The share of S replaced by Se that brings the lattice parameter a of SiS2 (CdI2 type) to 3.2761 Å ± 0.0008 Å is sought, using r2SCAN+D3(BJ) in the unnamed plane-wave code. Permitted settings for the runs are 0, 2.08, 3.12 and 5.56 %. Intermediate values are not available.

At 0 %, the result is 3.2746 Å. The opening run at the end of the available range fell short of the target. With one side excluded, 3.12 % is tried next. It gives 3.2808 Å.

The runs at 0 % and 3.12 % bracket the target. At 2.08 %, between them, the result is 3.2787 Å. Look at 0 % and 2.08 %. No other setting lies between them. The target of 3.2761 Å falls between their results. But both results miss the tolerance. So the search ends with 0 % as the closest, at 3.2746 Å. Drawing a straight line between the two results gives about 0.8 %.